Candidates for a target formation energy among crystals of space group P-6m2 that contain sulfur

Among 12 crystals of space group P-6m2 that contain sulfur, one with a formation energy of -0.1730 eV/atom, within 0.0300 eV/atom, is sought. Calculations use LDA in SIESTA, one candidate per run.

For each candidate, volume per atom is already available from earlier calculations:

| candidate | volume per atom (Å³) |
|---|---|
| VReS4 | 15.7 |
| TiReTe2S2 | 19.9 |
| NbSnS4 | 19.4 |
| ReWSe2S2 | 18.4 |
| AgGaS2 | 21.7 |
| NbPtMo2S8 | 17.3 |
| ZnBeS2 | 16.7 |
| WSeS | 18.3 |
| Mo3SnS8 | 17.9 |
| Mo2Se3S | 18.9 |
| TaNbMo2S8 | 17.4 |
| WMo2S6 | 17.4 |

Guide for crystals of space group P-6m2 that contain sulfur: a larger volume per atom mostly means a higher formation energy, according to earlier results. First run: ZnBeS2, giving -0.6946 eV/atom. The result is below the target, so the next candidate has a larger volume per atom: Mo2Se3S, at 18.9 Å³. It gives -0.8050 eV/atom. The value for Mo2Se3S is further from the target than before, which the rule of thumb does not predict. Other factors besides the volume per atom apply, and the search proceeds. To raise the value, a crystal with a larger volume per atom is taken: AgGaS2, at 21.7 Å³. Its result is -0.1712 eV/atom. This crystal is the one sought. The search is complete.